### Choosing the biaxial strain in the (0001) plane for a set mean nearest-neighbour distance in Ba2SrZr2SnO9 (P3m1)

The question is which biaxial strain in the (0001) plane brings the mean nearest-neighbour distance of Ba2SrZr2SnO9 (P3m1) to 2.266 Å within 0.002 Å. It is answered by runs with MACE-MPA-0 in MACE. Runs are possible only at -2, -1, 0, +1 and +2 %.

At 0 %, the first calculation gives 2.259 Å. So far the value is too low. It is known that stretching a crystal usually moves its atoms apart. This points to +1 % as the next setting. The result is 2.267 Å. This matches the target of 2.266 Å within the tolerance. The search stops here. For exactly 2.266 Å, interpolation between the runs gives about +0.88 %.